### How I found the share of S replaced by Se for a chosen mean nearest-neighbour distance in TaCu3S4 (P-43m)

The question is at which share of S replaced by Se the mean nearest-neighbour distance of TaCu3S4 (P-43m) reaches 2.3302 Å, within 0.0020 Å. I answered it with PET-OMat-S+D3(BJ) calculations in UPET. Runs are only possible at 0, 25, 50, 75 and 100 %, so I'll stick to those.

At 50 % the first calculation gives 2.3440 Å. The value is above the target, and with a single point I can't tell the direction, so I tried 100 % next, which gives 2.4335 Å. The change moved away from the target, so the next run was at 25 %, in the other direction, which gives 2.3302 Å. That meets the target within the tolerance, after three runs.